## Determination of the pressure at which Sr2ZrNbO6 (P4/mmm) reaches a target lattice parameter a

Target: lattice parameter a of Sr2ZrNbO6 (P4/mmm) equal to 4.0371 Å, tolerance 0.0050 Å. Variable: pressure. Method: r2SCAN. Program: VASP. Runs are available only at the following settings: 0, 4, 8 and 16 GPa.

First run: setting 0 GPa, result 4.0932 Å.
As pressure usually shortens the lattice parameters, a value that is too high indicates on which side to continue. The next run uses 4 GPa and yields 4.0636 Å.
A straight line through the two most recent results crosses the target at approximately 7.6 GPa. Calculated at 8 GPa: 4.0366 Å.
The tolerance is met. No further runs are made.